We search for the thickness of a hydrogen-capped film with (11-20) faces that brings the minimum direct gap of SiGe (P-3m1) to 1.3 eV within 0.1 eV, using PBE in GPAW. We can run calculations only at 4, 5.9, 7.9 and 9.9 Å.

The first run, at 4 Å, gives 2.9 eV.

The search opens at the extreme end of the range, and the result there is too high. That leaves settings on one side only. We run 7.9 Å next and obtain 1.7 eV.

The last step goes the right way but not far enough, so the next run moves on to 9.9 Å. It gives 1.3 eV.

The result lies within the tolerance, which ends the search after three runs.